Our goal is to find, among 12 sheets that contain germanium, a crystal with an electron affinity of 3.505 eV, to within 0.060 eV. The electron affinity is calculated with PW91 in GPAW, one candidate at a time. Before any of this, the structures had already been relaxed with PBE. We start from what earlier calculations tell us about the band gap of each candidate:

```
candidate  band gap (eV)
GeSnSe4             0.25
GeBiSbSe4           0.79
Ge2BrN              0.74
Ge2TeSe             1.00
Ge4TeSe3            1.03
GeTe                0.94
GeSe                1.18
GeBiSbS4            1.01
GeO                 2.02
Ge2IN               0.90
Ge2NCl              0.68
Ge4Te3Se            0.92
```

Among sheets that contain germanium, earlier results show that a larger band gap mostly comes with a smaller electron affinity. This guides which candidate we try next.

We begin with GeSnSe4. The calculation gives 5.623 eV.

The result exceeds the target, so a larger band gap is needed. GeSe has 1.18 eV and gives 3.477 eV.

That matches the target of 3.505 eV, and we can stop after two runs.